Which of 11 crystals of space group P3m1 that contain nitrogen has a formation energy of -0.5493 eV/atom, to within 0.0500 eV/atom? To find out, the formation energy is calculated for one candidate at a time with AM05 in SIESTA 5.4.2.

The table that follows sets out the mean nearest-neighbour distance for each candidate, taken from earlier calculations.

| candidate | mean nearest-neighbour distance (Å) |
|---|---|
| TiMoN2 | 2.1316 |
| YScInN3 | 2.3127 |
| GaBN2 | 1.6587 |
| NbMoCN | 2.1906 |
| Zn2NCl | 2.0319 |
| GaInN2 | 2.0053 |
| InBN2 | 1.7139 |
| TaWN | 2.1315 |
| ZrTiNbN3 | 2.1730 |
| YScGaN3 | 2.2446 |
| AlBN2 | 1.6478 |

Earlier results for crystals of space group P3m1 that contain nitrogen show that those with a larger mean nearest-neighbour distance mostly have a lower formation energy, which helps to guide the choice.

The first candidate is YScInN3, with a formation energy of -1.3579 eV/atom.

Too low, so we turn to a smaller mean nearest-neighbour distance, choosing GaInN2 (2.0053 Å), which gives -0.2754 eV/atom.

A straight line through the last two results puts the target at a mean nearest-neighbour distance of about 2.0831 Å. The nearest of the remaining candidates is TaWN, at 2.1315 Å, and it gives -0.5456 eV/atom.

That settles it: this is the crystal that meets the target of -0.5493 eV/atom.